### SnO2 (rutile): minimum optical phonon frequency against biaxial strain in the (001) plane

We look for the biaxial strain in the (001) plane at which SnO2 (rutile) has a minimum optical phonon frequency of 85.7 cm⁻¹. A deviation of up to 2.0 cm⁻¹ is accepted. Each run is a PBEsol calculation with VASP 6.6.1. Only the settings -1.6, -0.8, 0, +0.8 and +1.6 % are available for runs.

Starting point: 0 %. This gives 103.2 cm⁻¹. Too high so far. We do not yet know which way to move, so we test -1.6 %. This gives 85.0 cm⁻¹. This meets the target. At -1.6 %, the value is 85.0 cm⁻¹, after two runs in total.